**Searching crystals that contain copper for a chosen formation energy**

To find which of 14 crystals that contain copper reached a formation energy of -1.40 eV/atom, within 0.03 eV/atom, candidates were calculated singly with r2SCAN in VASP 6.6.1. Earlier calculations had already given the mean nearest-neighbour distance of each candidate, as listed below.

| candidate | structure | mean nearest-neighbour distance (Å) |
|---|---|---|
| Al2Ni3Cu3 | Pmm2 | 2.51 |
| VCu3O4 | I-42m | 1.86 |
| Ti2Ta2Cu5Ag | P4mm | 2.63 |
| Cu2GeSe3 | Imm2 | 2.39 |
| In2CuSn3 | P6_3/mmc | 2.83 |
| Cd2CuAg3I8 | C2 | 2.75 |
| Co4NiCuS8 | F-43m | 2.21 |
| CuGe4Te2Se3 | I4mm | 2.60 |
| NaIn2CuTe2Se2 | C2 | 2.58 |
| CuPd3Sn2 | Immm | 2.68 |
| Cu3AuPd2Sn6 | R3 | 2.64 |
| MgCd2CuS4 | P3m1 | 2.43 |
| Al2Cu | antifluorite | 2.48 |
| CaCuH3 | cubic perovskite | 1.95 |

The choice of candidates drew on a pattern seen earlier in crystals that contain copper: where the mean nearest-neighbour distance was larger, the formation energy was mostly higher as well. The first candidate was Co4NiCuS8, with a formation energy of -0.54 eV/atom. That was too high, so the next candidate had a smaller mean nearest-neighbour distance: VCu3O4, with 1.86 Å. It gave -1.38 eV/atom. The search stopped at VCu3O4, whose value of -1.38 eV/atom met the target. It had taken two runs.